## The volume per atom of MgAlInO4 (R3m) as a function of the strain along [1-100] under uniaxial stress

Our aim is a volume per atom of 11.23 Å³ for MgAlInO4 (R3m), within 0.01 Å³, by choosing the strain along [1-100] under uniaxial stress. We find the right setting through PBEsol calculations done with the unnamed code. For this question, results are available only for -1, 0, +1 and +2 %.

A first run at 0 % gives a value of 11.19 Å³.

The result is too low. Physics helps with the next choice here: stretching a crystal usually gives it more volume. Following this, we move to +1 %, which gives 11.23 Å³. With this, the target of 11.23 Å³ is met within the tolerance, and we stop.